This search looks through 11 films with (100) faces that contain antimony for a surface energy of 0.29 J/m², within 0.03 J/m². I ran PBE calculations in VASP for one candidate after another.

I start from the mean nearest-neighbour distance of the candidates, which earlier calculations have already determined. The values are listed below.

| candidate | crystal structure | film | mean nearest-neighbour distance (Å) |
|---|---|---|---|
| Ba4BiSb(100) | I4mm | 5.3 Å | 3.500 |
| AlGa2Sb3(100) | Imm2 | 8.8 Å | 2.681 |
| BiSbTe3(100) | Immm | 4.6 Å | 2.835 |
| In5SbAs2P2(100) | Imm2 | 8.7 Å | 2.621 |
| La4BiSb(100) | I4mm | 7.0 Å | 3.320 |
| NiSb2(100) | Pnnm | 5.2 Å | 2.454 |
| SnSb(100) | I-4m2 | 9.1 Å | 3.027 |
| RuSb2(100) | Pnnm | 6.0 Å | 2.562 |
| Ga5Sb2As3(100) | C2 | 9.4 Å | 2.559 |
| BaCdSbF(100) | P4/nmm | 4.6 Å | 2.688 |
| LaAlNiSb(100) | Pmn2_1 | 8.5 Å | 2.626 |

Earlier results for films with (100) faces that contain antimony link the two properties: a larger mean nearest-neighbour distance mostly means a lower surface energy. I pick the candidate accordingly. I started with NiSb2(100) and obtained 1.08 J/m². To bring the value down, I picked SnSb(100), with a larger mean nearest-neighbour distance (3.027 Å), and got 0.28 J/m². That matches the target of 0.29 J/m² within the tolerance, so this is the crystal I was after.